The biaxial strain in the (001) plane at which SrIr2 (cubic Laves) reaches the wanted density of states near the Fermi level

The question was which biaxial strain in the (001) plane brings the density of states near the Fermi level of SrIr2 (cubic Laves) to 1.09 states/eV per atom, give or take 0.01 states/eV per atom. I answered it with PBEsol runs in the unnamed plane-wave code. Keep in mind that the settings are limited to -3, -1.5, 0, +1.5 and +3 %.

I started at 0 %. That gave 1.02 states/eV per atom. That was below the target, and one run can't show the direction. A second run at -3 % gave 0.99 states/eV per atom. The result moved the wrong way. So the next run was at +1.5 %, on the other side. It gave 1.04 states/eV per atom. That went the right way, but not far enough. Next was +3 %, further on. It gave 1.09 states/eV per atom. This lies within the tolerance of the target. The search took four runs.